We searched 8 crystals of the Cu3Au type that contain tin for one with a Young's modulus of 46.1 GPa, within 4.0 GPa, computing the Young's modulus of each candidate in turn with PET-OMat-S in UPET.

Earlier calculations give the mean nearest-neighbour distance of each candidate, listed below.

```
candidate,mean nearest-neighbour distance (Å)
Ni3Sn,2.633
Ti3Sn,2.941
Pt3Sn,2.870
Pd3Sn,2.856
CaSn3,3.375
CeSn3,3.339
La3Sn,3.565
LaSn3,3.406
```

Among crystals of the Cu3Au type that contain tin, a larger mean nearest-neighbour distance has mostly gone with a lower Young's modulus in earlier results, and this guides which candidate to try.

1. The first candidate is Pd3Sn, whose Young's modulus comes out as 149.5 GPa.
2. Since the result is too high, we chose CaSn3, whose mean nearest-neighbour distance is larger at 3.375 Å, and obtained 35.7 GPa.
3. Joining the last two results by a straight line suggests a mean nearest-neighbour distance of roughly 3.328 Å. The closest remaining candidate is CeSn3, at 3.339 Å, which yields 75.5 GPa.

Taken together, the results so far and the rule guiding the search place the wanted crystal at a mean nearest-neighbour distance between 3.339 Å and 3.375 Å, but none of the remaining untried candidates falls in that range. The closest result was that of CaSn3, at 35.7 GPa, so the search ends here after three runs without a match.